### Locating a crystal with a chosen band gap among crystals of space group P-4m2

Our target is a band gap of 4.813 eV, within 0.090 eV, among 12 crystals of space group P-4m2. Candidates are calculated one at a time with r2SCAN in VASP 6.6.1. Earlier calculations give the formation energy for every candidate, as summarised in the following table.

```
candidate   formation energy (eV/atom)
LiInSe2                        −1.0540
InBN2                          −0.0969
WGeC2                           0.6788
HfTiS4                         −1.3182
ZrHfO4                         −3.8269
In2PN                          −0.0887
Li4Ag2BiSb                     −0.4627
MgZn2PbTe4                     −0.5655
HfTiTe4                        −0.4968
Al2Ga3InN6                     −0.8777
HfTiSe4                        −1.0393
AlInB2N4                       −0.6174
```

For crystals of space group P-4m2, earlier results indicate that the band gap is mostly smaller where the formation energy is higher. We rely on this when choosing candidates.

The first candidate is Al2Ga3InN6, with a band gap of 1.890 eV. This is too low, so we turn to a crystal with a lower formation energy: ZrHfO4, whose formation energy is −3.8269 eV/atom. It gives 4.840 eV. This is close enough to 4.813 eV to satisfy the tolerance, and we take this crystal as the result.